We want the biaxial strain in the (110) plane at which the minimum direct gap of La2Ti2O7 (Fd-3m) comes to 3.194 eV, give or take 0.010 eV. Calculations with r2SCAN in VASP should tell us. The choice is restricted to the settings we can actually run, which are 0, +1, +2 and +3 %.

First up is 0 %, giving 3.291 eV. Run one was already at the end of the range, and the value was too high. That leaves one direction to go, so the next run used +1 %. Result: 3.224 eV.

That moved toward the target but fell short, so we push on to +2 % and get 3.155 eV. Bottom line: no available setting meets the tolerance. The results for neighbours +1 % and +2 % sit on either side of 3.194 eV. The nearer one is +1 %, at 3.224 eV, and a straight-line fit between the two reaches the target at about +1.4 %.

The table below lists every run from this memo in the order it was carried out.

| strain (%) | minimum direct gap (eV) |
|---|---|
| 0 | 3.291 |
| 1 | 3.224 |
| 2 | 3.155 |